For Nb2Pd3Se8 (Pbam), we search for the biaxial strain in the (001) plane that brings the effective hole mass to 0.799 mₑ, allowing a deviation of 0.006 mₑ. All runs use r2SCAN in VASP 6.6.1. Only the following settings are available for runs: -2, -1, 0, +1 and +2 %.

The first run, at 0 %, gives 0.740 mₑ.

We are below the target and do not yet know in which direction the value rises, so a second run is made at -1 %. It yields 0.714 mₑ.

If the value changes linearly, the target lies at about +2.3 %. So we take +2 %, the nearest setting, and find 0.798 mₑ.

Since this is within the tolerance, the search is finished after three runs.